## Adjusting biaxial strain in the (001) plane to reach a chosen maximum atomic spin moment in MnFeCo3Ni3 (P-4m2)

The question addressed is which biaxial strain in the (001) plane gives MnFeCo3Ni3 (P-4m2) a maximum atomic spin moment of 3.04 μB to within 0.01 μB. The answer comes from a series of PBE calculations in SIESTA. The available settings are -1, 0, +1 and +2 %, and runs at any other setting are not possible.

At 0 %, the starting point, the result is 3.00 μB. This is too low, and a single run does not show which way the setting should move, so a second run follows at +1 %. It gives 3.04 μB. Since the result falls inside the tolerance, the search is complete after two runs.